Among 13 crystals that contain germanium, we seek a bulk modulus of 217 GPa, within 7 GPa. Each trial is one PET-OMat-S+D3(BJ) calculation in UPET.

Below, volume per atom for each candidate, taken from earlier calculations.

```json
[
  {"candidate": "GeSeS (P6_3mc)", "volume per atom (Å³)": 21.2},
  {"candidate": "Hf5GeN8 (R-3m)", "volume per atom (Å³)": 12.7},
  {"candidate": "MgCdGe2P4 (I-4)", "volume per atom (Å³)": 22.0},
  {"candidate": "SiGe5P6 (Cm)", "volume per atom (Å³)": 19.3},
  {"candidate": "Na3LiGe4 (Pnma)", "volume per atom (Å³)": 22.4},
  {"candidate": "MgCu2GeTe4 (I-42m)", "volume per atom (Å³)": 27.8},
  {"candidate": "Si3Ge2SnN8 (Pm)", "volume per atom (Å³)": 11.9},
  {"candidate": "SrGaGeH (P3m1)", "volume per atom (Å³)": 18.7},
  {"candidate": "GeSn3Se6S2 (P-3m1)", "volume per atom (Å³)": 24.0},
  {"candidate": "HfPtGe (half-Heusler)", "volume per atom (Å³)": 19.1},
  {"candidate": "Cd2GeSnAsP3 (P1)", "volume per atom (Å³)": 24.4},
  {"candidate": "ZrPtGe (half-Heusler)", "volume per atom (Å³)": 19.3},
  {"candidate": "SiGeSnN4 (Cm)", "volume per atom (Å³)": 10.5}
]
```

Earlier results for crystals that contain germanium show volume per atom and bulk modulus mostly moving in opposite directions: a larger volume per atom, a lower bulk modulus. The next candidate is chosen accordingly.

The search begins with Cd2GeSnAsP3, giving 63 GPa. To bring the value up, we choose a smaller volume per atom. Hf5GeN8 has 12.7 Å³ and gives 210 GPa. This is the one looked for. It agrees with 217 GPa within the tolerance.